Using PBE in VASP 6.6.1, we calculate the net spin moment per atom of 11 crystals of space group Cmmm one by one until a value of 2.23 μB, within 0.08 μB, is found.

We begin from the density of states near the Fermi level of the candidates, taken from earlier calculations and given in the table that follows.

```
candidate  DOS within 0.2 eV of the Fermi level (states/eV per atom)
CoNi2Pd                                                         1.44
TaNiO4                                                          0.33
Fe5Pt2Ru                                                        1.36
IrSnO4                                                          0.45
VGeO4                                                           0.46
AlCoCu2                                                         0.62
GdGa2Fe                                                         0.81
Mn2Ni2N                                                         0.73
FeCoPd2                                                         0.95
Mn3FeNi4                                                        0.80
VMnO4                                                           0.45
```

Earlier results for crystals of space group Cmmm show that those with a higher density of states near the Fermi level mostly have a larger net spin moment per atom. We use this to guide the choice among the candidates.

For Mn3FeNi4, the first candidate, the calculation yields 2.07 μB. The result lies below the target, and we therefore turn to a crystal with a higher density of states near the Fermi level: GdGa2Fe, whose density of states near the Fermi level is 0.81 states/eV per atom. It gives 2.20 μB. Since the result falls within the tolerance, the search ends with this crystal.